Which of 11 crystals of space group Amm2 has a Debye temperature of 155.16 K, within 20.00 K? We calculate the Debye temperature one candidate at a time with PET-OMat-S in UPET.

From earlier calculations, the mean nearest-neighbour distance is already known for every candidate:

| candidate | mean nearest-neighbour distance (Å) |
|---|---|
| Co2Ni2Pd3Pt | 2.624 |
| Zn2Cd2TeSeS2 | 2.494 |
| MgZnCd2Te4 | 2.763 |
| FeCo3Ni4B4 | 2.113 |
| MnFeNi9Pd | 2.487 |
| Zr2TiMoN2 | 2.134 |
| Ti3Nb2VN6 | 2.129 |
| Co5RuW2 | 2.532 |
| Ti6BC3 | 2.165 |
| Ge3Pb4C | 2.567 |
| MnCdCu4Sn2S8 | 2.357 |

In earlier results for crystals of space group Amm2, the ones whose mean nearest-neighbour distance is larger mostly have a Debye temperature that is lower, so the mean nearest-neighbour distance is a useful guide here.

We start with Ti3Nb2VN6, which gives a Debye temperature of 713.40 K. The result is too high, so the next mean nearest-neighbour distance should be larger. Co2Ni2Pd3Pt has 2.624 Å. It gives 366.56 K. The value lies above the target, and MgZnCd2Te4, whose mean nearest-neighbour distance of 2.763 Å is larger, is tried next. The result is 173.80 K. That matches the target of 155.16 K, and the search ends after three runs.